The target was a formation energy of -0.22 eV/atom, within 0.02 eV/atom, among 11 crystals that contain gallium. Each candidate was calculated separately with LDA in SIESTA.

Each candidate was listed with its mean atomic mass, which was known beforehand.

| candidate | mean atomic mass (u) |
|---|---|
| TiZnGaIr (F-43m) | 93.80 |
| Ga5As3P2 (R3m) | 63.53 |
| GaIn3 (Cmmm) | 103.55 |
| Ga2SeS2 (P-3m1) | 56.51 |
| AlGa2Sb2As (P3m1) | 80.81 |
| AlGaIn3Sb5 (R3m) | 105.00 |
| GaIn2As2N (Imm2) | 77.20 |
| AlGa6InAs8 (Pm) | 72.47 |
| Ga3InAsN3 (P3m1) | 55.12 |
| Ga5SbTe7Se2 (P3m1) | 101.43 |
| Al2GaInN4 (Cm) | 36.82 |

Among crystals that contain gallium, a higher mean atomic mass had mostly gone with a higher formation energy in earlier results, and the candidates were chosen accordingly.

The first candidate was AlGa6InAs8, with a formation energy of -0.33 eV/atom.

The value lay below the target. AlGa2Sb2As, with a higher mean atomic mass of 80.81 u, was calculated next and gave -0.21 eV/atom.

This was the crystal that had been looked for, and the search ended.